The task is to find, among 8 crystals of space group I-42d that contain oxygen, a crystal with a band gap of 2.768 eV. The tolerance is 0.100 eV. The calculations use HSE06 in VASP, one candidate at a time. All structures had already been relaxed with PBEsol. This is a different method from the one used for the values.

Before the search, the mean atomic mass is known for all candidates. Here are the values.

```
candidate  mean atomic mass (u)
Mg2GeO4                      26
MgZnO2                       30
GeO2                         35
Cd2GeO4                      52
Zn2GeO4                      38
CuBO2                        27
SiO2                         20
SnO2                         50
```

We use a rule from earlier results for crystals of space group I-42d that contain oxygen. In these crystals, the band gap mostly falls as the mean atomic mass rises. So a higher mean atomic mass points to a smaller band gap.

Mg2GeO4 is the first candidate. It gives a band gap of 5.147 eV. The result is too high. The search moves to a higher mean atomic mass. The next candidate is Zn2GeO4, at 38 u. It yields 3.852 eV. A linear estimate from the last two results points to a mean atomic mass of about 48 u. The closest remaining candidate is SnO2, with 50 u. Its result is 3.922 eV. The result for SnO2 is further from the target than before. This runs against the rule of thumb. Other factors besides the mean atomic mass play a part. The search continues. Since the result is too high, the next candidate has a higher mean atomic mass. It is Cd2GeO4, whose mean atomic mass is 52 u. The calculation gives 2.700 eV. The result lies within the tolerance. So this is the crystal sought.